This section identifies which of 8 crystals of space group Pbcn that contain oxygen has a band gap of 7.3 eV, within 0.1 eV. We calculated candidates one by one with HSE06 in VASP 6.6.1. The structures used here had been relaxed with PBEsol. The table lists the mean atomic mass of each candidate, which was already known.

| candidate | mean atomic mass (u) |
|---|---|
| TaAlO4 | 45 |
| ZnS2O5 | 26 |
| Al2O3 | 20 |
| ZrO2 | 41 |
| ZnTe2O5 | 50 |
| ZnSe2O5 | 38 |
| SiO2 | 20 |
| HfO2 | 70 |

The choice of candidates followed a trend from earlier results for crystals of space group Pbcn that contain oxygen. In these, the band gap mostly falls as the mean atomic mass rises.

We began with ZnS2O5, which gives 5.0 eV. The result falls short of the target. Al2O3, with its lower mean atomic mass of 20 u, gives 7.3 eV. The result lies within the tolerance. This crystal is the one sought for a target of 7.3 eV, found after two runs.